Among 12 crystals of four elements, one with an effective electron mass of 0.594 mₑ, within 0.070 mₑ, was to be found. Candidates were calculated one at a time with r2SCAN in GPAW 26.7.0. For each candidate the minimum direct gap was known beforehand from earlier calculations, as shown in the following table.

```
candidate    structure  minimum direct gap (eV)
Ca2HgC3N6         C2/m                      2.3
Al6SbAs3P2          Cm                      1.9
AlGa3In2As6         Cm                      0.7
LaLuTa2O8           P2                      4.7
Ge7Te3Se3S          Cm                      0.6
La2ScTaO7         Cmmm                      3.2
Ge4SnTe4Se          Cm                      0.6
Ga2CdSiAs4       I-42m                      0.8
SrCaHf2O6       P4/mmm                      4.6
ZnH2SO5            P-1                      5.2
Ga2CuAsS2        I-4m2                      0.4
Rb2Cu2TeSe        P4mm                      0.8
```

In the search, use was made of earlier results for crystals of four elements, which show that a larger effective electron mass is mostly found together with a larger minimum direct gap.

First, LaLuTa2O8 was calculated, with a result of 1.889 mₑ. The result exceeded the target, and Ga2CdSiAs4, whose minimum direct gap was 0.8 eV, was chosen for its smaller minimum direct gap. It gave 0.059 mₑ. A linear estimate from the last two results places the target at a minimum direct gap of about 1.9 eV. The nearest remaining candidate is Al6SbAs3P2, at 1.9 eV, which gave 0.329 mₑ. The last two results, joined by a straight line, reach the target at a minimum direct gap of about 3.0 eV. The candidate nearest to this, La2ScTaO7 (3.2 eV), gave 1.820 mₑ. By a linear estimate through the last two results, the target lies at a minimum direct gap of about 2.1 eV. Among the remaining candidates, Ca2HgC3N6 is closest, at 2.3 eV, and gave 1.322 mₑ. Based on the runs so far and the rule that guided them, a minimum direct gap between 1.9 eV and 2.3 eV would be required. None of the remaining candidates lies in that interval, so the search has been ended. Al6SbAs3P2 came closest, at 0.329 mₑ.